At which pressure does AlCoCu (Imma) attain a mean nearest-neighbour distance of 2.469 Å, within 0.004 Å? MACE-MPA-0 calculations in MACE 0.3.16 address this. The accessible settings are limited to 0, 4, 8 and 12 GPa.

At 0 GPa, the initial calculation yields 2.477 Å. The value so far is too high. Since pressure usually brings the atoms closer together, the next run uses 8 GPa and gives 2.442 Å.

The target lies between the results at 0 GPa and 8 GPa, so 4 GPa is tried next. It gives 2.458 Å. Between the adjacent settings 0 GPa and 4 GPa, the results enclose the target of 2.469 Å. Neither lies within the tolerance, however. The best available setting is 0 GPa, giving 2.477 Å. A linear estimate puts the target at roughly 1.7 GPa.

For reference, each run is given below in chronological order.

```
pressure (GPa)  mean nearest-neighbour distance (Å)
0                                             2.477
8                                             2.442
4                                             2.458
```